HfTi2NbSi4 (Pmmm): the biaxial strain in the (001) plane for a given strain normal to the plane

The task is to find the biaxial strain in the (001) plane at which HfTi2NbSi4 (Pmmm) has a strain normal to the plane of -2.217 %, within 0.200 %. The calculations use MACE-MPA-0 in MACE. Results can be obtained at -2.4, -1.2, +1.2 and +2.4 % only.

The first run is at -1.2 % and gives 1.219 %. So far the value is too high. It is known that a crystal that is stretched in a plane usually gets thinner across it. This points to +1.2 % as the next setting. The result is -1.164 %.

A linear estimate from the last two runs puts the target at about +2.3 %. The closest setting on offer is +2.4 %. It gives -2.251 %. This lies within the tolerance. The search ends after three runs.

The runs, in the order in which they were made, are as follows.

| strain (%) | normal strain (%) |
|---|---|
| -1.2 | 1.219 |
| 1.2 | -1.164 |
| 2.4 | -2.251 |